My aim was a crystal with a mean nearest-neighbour distance of 2.48 Å, within 0.02 Å, chosen from 11 crystals that contain chromium. I calculated each candidate's mean nearest-neighbour distance in turn with PBEsol in VASP 6.6.1.

I started from the known mean atomic mass of each candidate:

| candidate | structure | mean atomic mass (u) |
|---|---|---|
| LaCrO3 | Pnma | 47.78 |
| CrFeCo6Si8 | R3 | 42.88 |
| CrMo | Cmme | 73.97 |
| HfNbCr2Mo4 | P4/mmm | 94.90 |
| CrCo | P4/mmm | 55.46 |
| ZnCrFeNi | P4mm | 57.98 |
| Cr3CoAs4 | P2/m | 64.33 |
| HfNbCrN3 | P3m1 | 60.90 |
| CrH12IN4Cl2 | C2/m | 15.90 |
| TiCr3Al2C2 | P3m1 | 35.23 |
| Cr2AlSbSe6 | R3 | 72.66 |

Earlier results for crystals that contain chromium show that those with a higher mean atomic mass mostly have a larger mean nearest-neighbour distance, and I used this to guide my choice. I started with HfNbCr2Mo4, which gives 2.68 Å. The result is above the target, so I picked CrMo, whose mean atomic mass is lower at 73.97 u. It gives 2.48 Å. This is the crystal I was looking for, and the search ends after two runs.